This section searches 12 films with (100) faces for an electron affinity of 1.9 eV, with a tolerance of 0.2 eV. We compute the electron affinity of one candidate after another with PBEsol in CP2K. The crystal structures used here come from an earlier relaxation with r2SCAN.

The starting point is the band gap of each candidate, which earlier calculations supply as follows.

```
candidate       crystal structure    film  band gap (eV)
ZrHf3O8(100)                 Cmmm   6.8 Å           3.94
Al2InSb3(100)               I-4m2   8.9 Å           0.67
BaCdAsF(100)               P4/nmm   8.8 Å           0.90
Li2CN2(100)                I4/mmm   5.5 Å           3.47
Ba2SnPbO6(100)               I4/m   8.9 Å           0.32
Sr2ZrTiO6(100)               I4/m   8.4 Å           2.90
LaCuSeO(100)               P4/nmm   6.0 Å           0.98
Au4IN(100)                  I-4m2   7.2 Å           0.66
Ga3As2P(100)                I-4m2   4.0 Å           1.53
In2O3(100)                   C2/m  11.6 Å           0.67
BaClF(100)                 P4/nmm   4.4 Å           5.53
Sr2TaGaO6(100)               I4/m  11.1 Å           3.25
```

The choice of the next candidate follows a trend seen in earlier results for films with (100) faces: a larger band gap mostly comes with a smaller electron affinity.

For Ga3As2P(100), our first candidate, the calculation yields 3.8 eV.

Too high a value calls for a larger band gap. With 3.94 eV, ZrHf3O8(100) fits, and its calculation yields 3.5 eV.

The value lies above the target. We therefore choose BaClF(100), with a larger band gap of 5.53 eV, and obtain 1.8 eV.

Here the result agrees with the target of 1.9 eV, which identifies this crystal as the one sought.